## Finding a crystal of a chosen c-axis phonon-limited resistivity at 300 K among crystals of space group P-6m2

The 14 candidates are crystals of space group P-6m2, and the aim is a c-axis phonon-limited resistivity at 300 K of 86.15 μΩ cm within 3.00 μΩ cm. Calculations use PBEsol in the unnamed code, one candidate per run. The candidates and their Fermi velocity, taken from earlier calculations:

```
candidate	mean Fermi velocity (×10⁵ m/s)
InPd2Sb	7.3
Mo2SbAs	4.7
TaMoC2	3.7
NbRuGe	5.7
Mo2AlC	3.6
BaAlGa	2.9
CuRu3	5.2
TaRuGe	5.9
TiGa2Ag	3.7
W2SiB	3.8
TaVB2	4.1
ZrHfN2	4.9
TiAl2Cu	4.0
RuMoGe	5.2
```

The choice was guided by earlier results for crystals of space group P-6m2: where the Fermi velocity is higher, the c-axis phonon-limited resistivity at 300 K is mostly lower.

1. TaMoC2 is calculated first. Its c-axis phonon-limited resistivity at 300 K comes out as 62.37 μΩ cm.
2. Too low. Next comes BaAlGa, whose Fermi velocity is lower (2.9 ×10⁵ m/s). Result: 236.29 μΩ cm.
3. A straight line through the last two points meets the target at a Fermi velocity of about 3.6 ×10⁵ m/s. Mo2AlC is taken as nearest, at 3.6 ×10⁵ m/s, and gives 88.20 μΩ cm.

This crystal is the one sought, and the search ends.